The question is which pressure brings the volume per atom of CuBiSeO (P4/nmm) to 17.172 Å³, within 0.090 Å³. Calculations with r2SCAN in VASP answer it. Runs are possible only at 0, 2.5, 5, 7.5 and 10 GPa.

The first run, at 5 GPa, gives 16.470 Å³. The value so far is too low. It is known that pressure lowers the volume per atom. This points to 0 GPa. The run there gave 17.347 Å³. The target lies between the results at 0 GPa and 5 GPa. The next run is at 2.5 GPa, between the two. It gives 16.874 Å³. No available setting hits 17.172 Å³ within the tolerance. The target lies between the results for 0 GPa and 2.5 GPa. The closest is 0 GPa, with 17.347 Å³. Interpolating linearly between 0 GPa and 2.5 GPa gives about 0.9 GPa.